The transverse speed of sound of 13 crystals of space group C2 that contain selenium is calculated one by one with PBEsol (unnamed code) until one reaches 1.6 km/s within 0.1 km/s.

Candidates with their mean nearest-neighbour distance, as calculated before:

| candidate | mean nearest-neighbour distance (Å) |
|---|---|
| MgGa2Te2Se2 | 2.511 |
| Al2GaAg3Se6 | 2.464 |
| Li2In2SeS3 | 2.443 |
| In2Ag2TeSe3 | 2.626 |
| Li2Ga2SeS3 | 2.328 |
| Na2Al2SeS3 | 2.399 |
| Li2Al2SeS3 | 2.316 |
| GaPSe2S2 | 2.154 |
| Li2Al2Te3Se | 2.522 |
| Al2Cu2SeS3 | 2.283 |
| AlGa2Ag3Se6 | 2.469 |
| AlGaCu2Te2Se2 | 2.451 |
| Al2Ag2SeS3 | 2.340 |

For crystals of space group C2 that contain selenium, earlier results give a trend: where the mean nearest-neighbour distance is larger, the transverse speed of sound is mostly lower. The choice of candidates follows this. Start with AlGa2Ag3Se6: 1.8 km/s. Above target, so larger mean nearest-neighbour distance next: Li2Al2Te3Se, mean nearest-neighbour distance 2.522 Å, gives 1.9 km/s. Li2Al2Te3Se moved the result away from the target, against the rule of thumb. Mean nearest-neighbour distance does not decide alone. Search continues. Since the value lies above the target, In2Ag2TeSe3 follows, with its larger mean nearest-neighbour distance of 2.626 Å. It yields 1.6 km/s. That meets the target of 1.6 km/s, so this crystal is the one looked for. Stopped after three runs.